A value of the pressure is looked for at which the density of FeC5O5 (C2/c) lies within 0.01 g/cm³ of 2.09 g/cm³. The calculations are done in the unnamed code with rVV10. The choice of settings is limited, since a run can be set up only at 0, 0.5, 1 and 1.5 GPa.

First, the calculation is run at 0.5 GPa, giving 2.03 g/cm³. The result obtained so far is too low. This can be corrected by using the fact that pressure raises the density. On that basis 1 GPa is chosen, giving 2.09 g/cm³. The required accuracy has been reached, and the search is finished with two runs.